The aim is to find, by calculation with PBEsol in the unnamed code, the pressure for which the lattice parameter c of Cu6PtIr3 (P-6m2) equals 21.1020 Å within 0.0100 Å. Calculations are available at 0, 2, 4, 6 and 8 GPa and at no other settings.

The search opens with a run at 0 GPa, which gives 21.1780 Å.

The value so far is too high. Since pressure usually shortens the lattice parameters, the next setting is 2 GPa, which gives 21.1033 Å.

With this result inside the tolerance, the search stops here, having taken two runs.